How the density of ZnCdHgS3 (P3m1) depends on biaxial strain in the (0001) plane: status of the search

For ZnCdHgS3 (P3m1), I want to know at which biaxial strain in the (0001) plane the density equals 5.55 g/cm³ to within 0.01 g/cm³. I run GPAW with PBE+D3(BJ) at a series of settings to find out. My runs are restricted to -2, -1, 0, +1 and +2 %.

I started at −2 %, which gives 5.75 g/cm³.

The value so far was too high. Since stretching a crystal usually lowers its density, I moved to −1 %, on the side this points to, and obtained 5.69 g/cm³.

On a linear estimate through the last two runs, the target lies at about +1.3 %. I used +1 %, the nearest available, and obtained 5.55 g/cm³.

With that, the target of 5.55 g/cm³ is met within the tolerance, after three runs in total.